We look among 14 crystals of space group Pmmn for one with a mean nearest-neighbour distance of 2.498 Å, to within 0.020 Å. Each candidate is calculated separately with r2SCAN in VASP.

We already have the mean atomic mass for all candidates, as listed here.

| candidate | mean atomic mass (u) |
|---|---|
| Cs3AuGe4 | 111 |
| AlCu | 45 |
| AgAu3 | 175 |
| Rb3AuGe4 | 93 |
| TiTaSiGe | 82 |
| CdZnS2 | 60 |
| Ag2PdSn | 110 |
| K3AuGe4 | 76 |
| Ag3Sb | 111 |
| NbNi3 | 67 |
| CuAg2Sn | 99 |
| LiMnO2 | 23 |
| Cu3Ag | 75 |
| Au3Pd | 174 |

Among crystals of space group Pmmn, a higher mean atomic mass has mostly gone with a larger mean nearest-neighbour distance in earlier results, and this guides which candidate to try next.

We start with CdZnS2. It gives 2.551 Å.

That is above the target, so the next candidate should have a lower mean atomic mass: AlCu, whose mean atomic mass is 45 u. It gives 2.505 Å.

That meets the requirement, and this crystal is the one the search was after. The search took two runs.